We want to find the biaxial strain in the (001) plane at which TiSi2O6 (C2) has a minimum direct gap of 4.172 eV, with a tolerance of 0.005 eV. To do this, we run PBE calculations in VASP at several settings. The available settings are -1.5, -0.75, 0, +0.75 and +1.5 %. Any answer therefore has to be one of these values.

The first run, at 0 %, gives 4.196 eV. The value is too high so far. Since one result says nothing about the direction, we try a second setting, -1.5 %, and obtain 4.245 eV. A linear estimate from the last two runs puts the target at roughly +0.73 %. The nearest setting available is +0.75 %, and the run there yields 4.169 eV. That is close enough to the target of 4.172 eV, and no further runs were needed. In total the search took three runs.